# Which of the crystals that contain oxygen has the formation energy I want?

The question now is which of 10 crystals that contain oxygen has a formation energy of -2.38 eV/atom, to within 0.05 eV/atom. I calculate the formation energy with WC in ABINIT 10.8.3, one candidate at a time.

Here is the mean nearest-neighbour distance of each candidate, as found in earlier calculations.

| candidate | structure | mean nearest-neighbour distance (Å) |
|---|---|---|
| MgZn2O3 | P-3m1 | 2.117 |
| TiSnO3 | P4mm | 1.951 |
| TiSnO3 | cubic perovskite | 2.112 |
| Sr2ZrTiO6 | Fm-3m | 2.134 |
| BaSrZrTiO6 | F-43m | 2.153 |
| Ba2MgO3 | P-3m1 | 2.517 |
| AlBiO3 | P4mm | 1.933 |
| Ba2ZrTiO6 | Fm-3m | 2.171 |
| Ca2MgO3 | P-3m1 | 2.277 |
| AlBiO3 | cubic perovskite | 2.033 |

Earlier results for crystals that contain oxygen show that those with a larger mean nearest-neighbour distance mostly have a lower formation energy. I use this to guide my choice.

1. For AlBiO3 (P4mm), the first candidate, I find -2.15 eV/atom.
2. Too high, then. I move to TiSnO3 (P4mm), whose mean nearest-neighbour distance is larger at 1.951 Å, and get -2.36 eV/atom.

The result lies within the tolerance of the target, which makes this the crystal I wanted.